Problem: at which share of Se replaced by S does the lattice parameter c of GaCuSe2 (I-42d) reach 11.0022 Å, within 0.0300 Å? Calculations with HSEsol in the unnamed code answer this. Admissible settings: 0, 25, 50, 75 and 100 %. No intermediate values can be computed.

The search begins at 50 %, where the value is 10.7041 Å. Since the value is below the target and one run gives no direction, the next run is at 25 %. The result is 10.8540 Å.

Fitting a straight line to the last two runs gives roughly 0 %. The closest setting is 0 %, where the value is 10.9974 Å. The tolerance is met, so no further run is needed.